At which share of In replaced by Al does the formation energy of In5Sb2P3 (Cm) come to −0.285 eV/atom, within 0.010 eV/atom? Calculations with r2SCAN in VASP give the answer. Results can be looked up for the settings 0, 40, 60, 80 and 100 %, but not for any intermediate setting.

We start at 100 %, which gives −0.493 eV/atom. With the first run at the edge of the range and its value too low, there is just one direction left. We continue with 60 % and obtain −0.391 eV/atom. A linear estimate from the last two runs puts the target near 18 %. We use the closest available setting, 0 %, and get −0.283 eV/atom. This is within the tolerance, so the search stops here.